For LiMgN (half-Heusler), I look for the biaxial strain in the (110) plane that brings the volume per atom to 9.691 Å³, with a tolerance of 0.020 Å³. Each run is a PET-MAD-S 1.6 calculation in UPET. For this question, I am limited to -2.4, -1.6, -0.8 and 0 %.

My first run is at 0 %. The result is 10.073 Å³.

My result is too high at this point. Since stretching a crystal usually gives it more volume, the next setting should be -1.6 %. It gives 9.811 Å³.

The linear estimate from the last two runs puts the target at about -2.33 %. The nearest setting I can use is -2.4 %, and there I get 9.686 Å³.

This is within the tolerance, so the search ends here.